The question is at which biaxial strain in the (001) plane the density of SiGeSn2O8 (Cmm2) reaches 5.899 g/cm³, within 0.010 g/cm³. Calculations with MACE-MPA-0 in MACE answer it. Calculations are available only at -1, 0, +1 and +2 %, so the answer must be chosen from these settings.

At 0 %, the starting point, the result is 6.074 g/cm³.
Because stretching a crystal usually lowers its density, a value that is too high calls for a move to +2 %. That setting gives 5.905 g/cm³.
The target of 5.899 g/cm³ is thereby reached within the tolerance, after two runs in total.